Among 11 crystals that contain aluminium, we seek one whose elastic constant C11 is 149.79 GPa, to within 6.00 GPa. Each candidate is calculated in turn with MACE-MPA-0, using MACE.

The table below lists the volume per atom of the candidates, as obtained in earlier calculations.

| candidate | structure | volume per atom (Å³) |
|---|---|---|
| Mg3AlGaO6 | R3m | 11.3 |
| SrHfAl2O6 | P-3m1 | 12.2 |
| BaTiAl2O6 | P4/mmm | 10.7 |
| AlInC3N6 | R3c | 12.6 |
| Al3Ni2Cu | P4mm | 12.6 |
| AlInCu2O4 | R-3m | 12.3 |
| AlInBi2 | R3m | 36.2 |
| AlCuRh | P3m1 | 13.6 |
| ScAlInN3 | P3m1 | 11.0 |
| Al3AsP2 | P3m1 | 21.5 |
| Al2CuAg | P4/mmm | 15.0 |

For crystals that contain aluminium, earlier results indicate that the elastic constant C11 is mostly lower where the volume per atom is larger. The choice of candidate is guided accordingly. We begin with AlInCu2O4, for which the calculation gives 172.84 GPa. This is too high, so a crystal with a larger volume per atom is taken next: Al2CuAg, with a volume per atom of 15.0 Å³. It gives 144.07 GPa. The value is within the tolerance of the target, and this crystal is the one sought.